The search seeks, among 11 crystals of space group Pmm2, one with a minimum direct gap of 3.235 eV to within 0.080 eV, calculating each candidate in turn with PBEsol in GPAW. The mean nearest-neighbour distance of each candidate, known from earlier calculations, is listed below.

| candidate | mean nearest-neighbour distance (Å) |
|---|---|
| Si5Ge6Sn | 2.420 |
| BeCdSeS | 2.274 |
| MgPbSeS | 2.592 |
| Mg2ZrSiO6 | 1.849 |
| WSnO5 | 1.879 |
| ZnPbSeS | 2.502 |
| Ba2TaBiO6 | 2.127 |
| BaCaTi2O6 | 2.032 |
| Si3Ge5 | 2.411 |
| Zn3HgTe2Se2 | 2.534 |
| MgBeCd2Se4 | 2.417 |

The choice is guided by earlier results for crystals of space group Pmm2, in which the minimum direct gap is mostly smaller where the mean nearest-neighbour distance is larger. Calculation begins with Si3Ge5, whose minimum direct gap is 0.537 eV. Too low, so the search turns to a smaller mean nearest-neighbour distance, choosing Mg2ZrSiO6 (1.849 Å), which gives 3.216 eV. This meets the target of 3.235 eV within the tolerance, so the crystal is the one looked for.